# A target band gap among crystals that contain zinc

Among 13 crystals that contain zinc, a crystal with a band gap of 3.9 eV within 0.1 eV is sought. The band gap is calculated for one candidate at a time, with PBE in GPAW 26.7.0.

The mean nearest-neighbour distance of each candidate is known from earlier calculations and is listed below.

```
candidate   structure  mean nearest-neighbour distance (Å)
ZnPb2Se3        P-3m1                                 2.91
Mg5ZnO6          P2/m                                 2.12
Ta2ZnO6      P4_2/mnm                                 2.01
Mg3ZnSe4        Pm-3m                                 2.74
ZnW6SiSe6         P-6                                 2.67
Y3ZnTlAs4       P-43m                                 2.73
V4ZnPbC2        P-6m2                                 2.25
MnZnCo2F8          Pm                                 2.05
Mn2ZnAu        P4/mmm                                 2.69
Zn8TeSe2S5         Pm                                 2.39
Zn2AgAu       Heusler                                 2.75
CaMgZn2O4       P-42m                                 2.04
ZnSO4            Pnma                                 1.58
```

Earlier results for crystals that contain zinc show that those with a larger mean nearest-neighbour distance mostly have a smaller band gap. For crystals that contain zinc, this is used to guide the choice.

A value of 1.0 eV is calculated for the first candidate, Y3ZnTlAs4.

A smaller mean nearest-neighbour distance is sought because the last value is too low. The candidate Ta2ZnO6 (2.01 Å) is taken and gives 2.9 eV.

A straight line through the last two results puts the target at a mean nearest-neighbour distance of about 1.63 Å. Of the remaining candidates, ZnSO4 comes nearest (1.58 Å) and gives 3.8 eV.

The target of 3.9 eV is met, so this is the crystal that was looked for.